**Screening crystals that contain nitrogen for a target effective hole mass**

There are 11 crystals that contain nitrogen. We need one with an effective hole mass of 0.55 mₑ within 0.06 mₑ. Each candidate is run separately with AM05 in SIESTA. The crystal structures were relaxed beforehand with PBEsol.

Earlier calculations give the minimum direct gap of each candidate:

```
candidate   structure  minimum direct gap (eV)
Y2ScGaN4         R-3m                      1.3
Y5GaN6          P-6m2                      1.0
Hf3Si3N8           R3                      2.7
Y2GaN3           P3m1                      1.6
GaAl3N4          C2/m                      2.9
SiGe3Sn2N8       C2/m                      0.9
YAl2GaN4           Cm                      2.7
AlGa2N3            Cm                      2.7
YSc3InN5          R3m                      1.2
Zr3Si3N8           R3                      2.4
YScAl2N4         Pmmm                      0.6
```

Earlier results for crystals that contain nitrogen show that a larger minimum direct gap mostly goes with a larger effective hole mass. This guides the choice. First candidate: YAl2GaN4. Its effective hole mass is 1.74 mₑ. Above target. Next candidate: YSc3InN5, whose minimum direct gap is smaller at 1.2 eV. Result: 0.40 mₑ. Linear estimate from the last two results: minimum direct gap near 1.4 eV. Closest remaining candidate: Y2ScGaN4, at 1.3 eV. Result: 0.56 mₑ. That matches the target of 0.55 mₑ. This is the crystal sought.